## Selecting from crystals that contain palladium by elastic constant C33

This search asks which of 10 crystals that contain palladium reaches an elastic constant C33 of 140.18 GPa, within 5.00 GPa. The elastic constant C33 is computed for a single candidate at each step, with PET-OMat-S in UPET 0.3.1. The table below lists the formation energy for every candidate, taken from earlier calculations.

| candidate | structure | formation energy (eV/atom) |
|---|---|---|
| KPd2As2 | P4/mmm | −0.398 |
| MnFePd2 | I-4m2 | −0.081 |
| NiPdTeSe | P3m1 | −0.256 |
| In4NiPd | P4/mmm | −0.264 |
| Ag2Au3Pd4Sn3 | P-3m1 | −0.259 |
| Cu5Pd4Sn3 | P3m1 | −0.246 |
| InPd4 | P-6m2 | −0.075 |
| Ni2PdPt | P4mm | −0.024 |
| LiAl2AuPd4 | R-3m | −0.687 |
| NiPd2IrSi2 | P3m1 | −0.496 |

We let earlier results for crystals that contain palladium guide the choice. In those, the ones with a higher formation energy mostly have a higher elastic constant C33.

The search begins with NiPd2IrSi2, which gives 126.53 GPa. Since the result is below the target, we pick a crystal with a higher formation energy, namely KPd2As2 (−0.398 eV/atom). It gives 80.40 GPa. Against expectation, KPd2As2 ends up further from the target. The formation energy is only part of the picture, and the search continues. Since the result is below the target, we pick a crystal with a higher formation energy, namely MnFePd2 (−0.081 eV/atom). It gives 138.54 GPa. That lies close enough to 140.18 GPa, so this is the crystal the search was meant to find.